Our goal is a lattice parameter a of 8.879 Å for CsSnI3 (cubic perovskite), within 0.008 Å, and the setting we can change is the share of Sn replaced by Pb. We find it by running SevenNet-0 calculations in SevenNet. We cannot choose any setting we like here. The only ones we can run are 0, 33.3, 66.7 and 100 %.

The first run, at 100 %, gives 9.046 Å. A value that is too high at an extreme setting narrows the search a good deal: only the settings on one side are left. Following this, we move on to 66.7 %. The calculation gives 9.005 Å. The last step went the right way but not far enough, so the next run is at 33.3 %, further on. It gives 8.937 Å. A straight line through the last two runs reaches the target at about 5 %. The nearest setting available is 0 %, and it gives 8.880 Å. This is within the tolerance, so we stop. In total the search needed four runs.